The task is to find, among 11 silver-doped crystals, one whose substitution energy equals 3.2 eV to within 0.1 eV. Candidates are calculated one after another with PBE, using GPAW. Each candidate's distance to the site's neighbours is known from earlier work of this kind and is shown in the following table.

| candidate | crystal structure | defect | mean distance to neighbours (Å) |
|---|---|---|---|
| SnPb5Se6 | P2/m | Ag-doped, cell of 24 atoms | 2.948 |
| MgZn3Cd2O6 | P3m1 | Ag-doped, cell of 36 atoms | 2.268 |
| CuAu | P4/mmm | Ag-doped, cell of 32 atoms | 2.839 |
| CdTe | zinc blende | Ag-doped, cell of 32 atoms | 2.787 |
| CoSi2 | fluorite | Ag-doped, cell of 24 atoms | 2.531 |
| HfAl2CdO6 | P-3m1 | Ag-doped, cell of 40 atoms | 2.338 |
| ZrCd2 | cubic Laves | Ag-doped, cell of 24 atoms | 2.788 |
| LiGa2Ru | Heusler | Ag-doped, cell of 32 atoms | 2.730 |
| CaPdBr6 | R-3 | Ag-doped, cell of 32 atoms | 2.645 |
| KMgAs | Pmmn | Ag-doped, −3% biaxial strain in the (100) plane, cell of 24 atoms | 2.782 |
| CuInS2 | I-42d | Ag-doped, cell of 32 atoms | 2.532 |

In silver-doped crystals, as earlier calculations show, a larger distance to the site's neighbours mostly coincides with a lower substitution energy. The search takes this tendency as its guide.

Beginning with Ag-doped CuAu, the substitution energy is found to be 0.2 eV.

Since the value is too low, the next candidate should have a smaller distance to the site's neighbours. Ag-doped MgZn3Cd2O6, with 2.268 Å, gives 3.6 eV.

Linear estimation gives a distance to the site's neighbours of about 2.335 Å for the target. Among the candidates left, Ag-doped HfAl2CdO6 lies nearest at 2.338 Å, and its result is 2.9 eV.

After three runs, the search closes without a match. Taken together with the rule that guided it, the results point to a crystal whose distance to the site's neighbours lies between 2.268 Å and 2.338 Å, yet none of the remaining candidates falls in that range. The nearest result was that of Ag-doped HfAl2CdO6, at 2.9 eV.